Finding the biaxial strain in the (001) plane at which MgZnO2 (P4/mmm) has a desired band gap

Using FLEUR with PBE, we searched for the biaxial strain in the (001) plane that brought the band gap of MgZnO2 (P4/mmm) to 1.47 eV, within a tolerance of 0.01 eV. Only the settings 0, +1, +2 and +3 % were available for the calculations.

A first calculation was performed at +1 % and yielded 1.37 eV.

The result fell short of the target. Since one run could not indicate the direction, a further run followed at +2 %, which gave 1.27 eV.

Drawing a straight line through the last two points gave an estimate of about 0.0 %. The nearest available setting was 0 %, which gave 1.47 eV.

With this value within the tolerance, the search ended.

Each run reported above appears in the table below, listed in the order in which it was made.

| strain (%) | band gap (eV) |
|---|---|
| 1 | 1.37 |
| 2 | 1.27 |
| 0 | 1.47 |